PET-OMAD-S calculations in UPET 0.3.1, one candidate at a time, are used to find which of 13 crystals that contain magnesium reaches a longitudinal speed of sound of 7.765 km/s within 0.100 km/s. Known values of mean atomic mass for all candidates are given below.

| candidate | structure | mean atomic mass (u) |
|---|---|---|
| LiMgSn | half-Heusler | 50 |
| Mg8Si3Sn | Pm-3m | 33 |
| MgPb3S4 | Pm-3m | 97 |
| MgO | wurtzite | 20 |
| MgAg2 | Immm | 80 |
| MgZn2S3 | P3m1 | 42 |
| MgHg2S3 | I-4m2 | 87 |
| Mg5Se4S | Immm | 47 |
| MgHfSb2 | R-3m | 112 |
| CsKMgTe2 | P-4m2 | 90 |
| LiMgAs | half-Heusler | 35 |
| MgCd2Hg3S6 | Cm | 87 |
| Mg2ZnCdSeS3 | Cm | 50 |

Among crystals that contain magnesium, a higher mean atomic mass has mostly gone with a lower longitudinal speed of sound in earlier results, and this guides the search.

1. The calculation begins with MgPb3S4 and yields 3.859 km/s.
2. The result falls short of the target. Next is Mg8Si3Sn, with a lower mean atomic mass of 33 u, which yields 6.269 km/s.
3. The value is too low. MgO, with a lower mean atomic mass (20 u), gives 7.778 km/s.

With this result, the crystal matching 7.765 km/s is found.